The aim is to find which of 12 crystals of three elements has a volume per atom of 14.461 Å³ within 0.700 Å³. Calculations with PBEsol in the unnamed plane-wave code treat the candidates one after the other. The table below lists the mean atomic mass, which we know in advance for all candidates.

```
candidate          mean atomic mass (u)
LaNbC2 (R-3m)                      64.0
ZrSn3Se8 (R-3m)                    89.9
Ti3MoSi4 (Pmmm)                    44.0
TiCr3O6 (R3)                       30.0
ZnGeP2 (P-4m2)                     50.0
Ga3InAs4 (Cm)                      78.0
ZrCo2Pt2 (I4/mmm)                 119.8
Cu2GeTe3 (Imm2)                    97.1
GaAlN2 (C2/m)                      31.2
Sc3Al2N5 (Immm)                    25.9
GdYN2 (P-6m2)                      68.5
AlGa7As8 (P-4m2)                   69.7
```

Among crystals of three elements, earlier results indicate that the mean atomic mass and the volume per atom mostly rise together, with a higher mean atomic mass pointing to a larger volume per atom. This guides the search.

1. GaAlN2 comes first, with a calculated volume per atom of 8.854 Å³.
2. Since the result is too low, the next candidate has a higher mean atomic mass. ZnGeP2 (50.0 u) gives 19.665 Å³.
3. A linear estimate from the last two results places the target near a mean atomic mass of 41.0 u. The nearest remaining candidate, Ti3MoSi4 with 44.0 u, yields 14.125 Å³.

This makes it the crystal sought, and the search stops here.